# Searching films that contain phosphorus for a chosen ionisation energy

Which of 12 films that contain phosphorus has an ionisation energy of 5.08 eV, to within 0.07 eV? We calculate the ionisation energy for one candidate at a time, using PBE in VASP 6.6.1. Earlier calculations provide the following values of the mean nearest-neighbour distance for the candidates.

```
candidate          crystal structure                     film  mean nearest-neighbour distance (Å)
La2ZnP2Te(11-20)               P-6m2                    6.9 Å                               2.5821
GaInP2(100)                   Pmn2_1                    8.1 Å                               2.4015
Al3PN2(100)                     Imm2                    5.0 Å                               1.9305
Al2AsP(11-20)                    R3m                   17.9 Å                               2.3937
BaMg2P2(11-20)                 P-3m1                    6.6 Å                               2.6941
AlGa2P2N(100)                   Imm2                    7.3 Å                               2.1272
Mg2PCl(11-20)                   P3m1                    7.9 Å                               2.4817
Al4InAs2P3(11-20)                R3m                    4.0 Å                               2.3573
In5As2P2N(11-20)                 R3m                    8.3 Å                               2.4544
LiZnP(110)                         –  14 Å, Li at the surface                               2.4535
CaZrPN(11-20)                    R3m                    7.1 Å                               2.2514
Li5Zn7In2P7(110)                   –  14 Å, In at the surface                               2.4928
```

We can use earlier results for films that contain phosphorus here: those with a larger mean nearest-neighbour distance mostly have a lower ionisation energy, so this guides the choice. We start with CaZrPN(11-20), whose ionisation energy comes out as 3.80 eV. That is too low, so we pick a crystal with a smaller mean nearest-neighbour distance: Al3PN2(100), whose mean nearest-neighbour distance is 1.9305 Å. It gives 5.21 eV. Since the value is too high, we look for a larger mean nearest-neighbour distance. AlGa2P2N(100) has 2.1272 Å, and its result is 5.13 eV. That falls within the tolerance, so the search among the crystals is complete.